The target is a maximum atomic spin moment of 2.075 μB for MnSn2 (I4/mcm), with a tolerance of 0.005 μB, and the setting to be varied is the biaxial strain in the (100) plane. The calculations are done with PBEsol in VASP 6.6.1. Runs can be carried out only at -2.25, -1.5, -0.75 and 0 %, so the answer has to be found among these settings.

The search begins at 0 %, where the result is 2.172 μB. With the first run at an extreme setting and its value too high, all remaining choices lay on one side. Of these, -1.5 % was taken next. Its result was 2.103 μB. Drawing a straight line through the last two runs places the target near -2.11 %. The closest setting that can be used is -2.25 %, and there the result is 2.075 μB. With this result the target of 2.075 μB is met within the tolerance, and the search ends.